Minimum direct gap of Se (P3_121) as a function of pressure

The target is a minimum direct gap of 0.9 eV for Se (P3_121), to within 0.1 eV. The setting varied is pressure, and each run uses PBE in the unnamed plane-wave code. Calculations are available only at the following settings: 0, 0.3, 0.7, 1.5, 3 and 5 GPa.

Starting at 0.3 GPa yields 1.1 eV. The result exceeds the target. To find the direction, a second run follows at 3 GPa and yields 0.5 eV. Drawing a straight line through the two latest results puts the target near 1.20 GPa. At 1.5 GPa, the nearest setting, the result is 0.7 eV. The runs at 0.3 GPa and 1.5 GPa enclose the target. The next one, at 0.7 GPa, returns 0.9 eV. With that, the result lies within the tolerance, and the search stops after four runs.